The thickness of a film with (110) faces at which GaP (zinc blende) reaches a target ionisation energy

For GaP (zinc blende), we search for the thickness of a film with (110) faces that brings the ionisation energy to 5.364 eV. A result within 0.007 eV counts as a match. The method is PBE, and the program is CP2K. Only the following settings are possible for the runs: 3.9, 7.8, 11.7 and 15.6 Å.

At 11.7 Å, the first run gives 5.381 eV. This is above the target. We cannot yet tell which way to move. A second run at 15.6 Å gives 5.363 eV. That is close enough to the target of 5.364 eV. The search stops here.